Target: density of Cu2SeO (P-4m2) equal to 6.039 g/cm³, within 0.010 g/cm³. The biaxial strain in the (001) plane needed is found from PBE calculations in VASP 6.6.1. The available settings are limited to -1.6, -0.8, 0, +0.8 and +1.6 %.

At 0 %, 5.921 g/cm³ is obtained. The value so far is too low. Since stretching a crystal usually lowers its density, the next setting was taken on the side this indicates: -0.8 %, which gave 5.977 g/cm³. The linear estimate is about -1.69 %. Nearest setting: -1.6 %. Result: 6.033 g/cm³. This falls within the tolerance, so no further settings were tried.